We have 12 crystals that contain oxygen and want one with a band gap of 2.1 eV, give or take 0.1 eV. Each candidate gets its own r2SCAN+rVV10 calculation in the unnamed code. The mean atomic mass of every candidate is already known, as the table below lists.

| candidate | structure | mean atomic mass (u) |
|---|---|---|
| ZrO2 | Pca2_1 | 41.07 |
| MgO | rock salt | 20.15 |
| SrO | rock salt | 51.81 |
| K2CO3 | P6_3/mmc | 23.03 |
| CdIn2O4 | Fd-3m | 58.01 |
| SnO2 | Pa-3 | 50.24 |
| LiNbO3 | R-3 | 29.57 |
| Hf2N2O | P2_1/m | 80.20 |
| K2NiO2 | I4/mmm | 33.78 |
| NaNbO3 | P4/mbm | 32.78 |
| Li2ZrO3 | C2/c | 25.52 |
| Ba2CuO2Br | R-3m | 75.02 |

In earlier results for crystals that contain oxygen, candidates whose mean atomic mass is higher mostly have a band gap that is smaller. This guides which one the search tries. K2NiO2 goes first, with a band gap of 1.5 eV. Too low. We turn to Li2ZrO3, whose mean atomic mass is lower at 25.52 u, and obtain 4.4 eV. A linear estimate from the last two results points to a mean atomic mass near 32.07 u. The closest candidate left is NaNbO3, at 32.78 u, which yields 2.1 eV. That matches the target of 2.1 eV, and the search ends after three runs.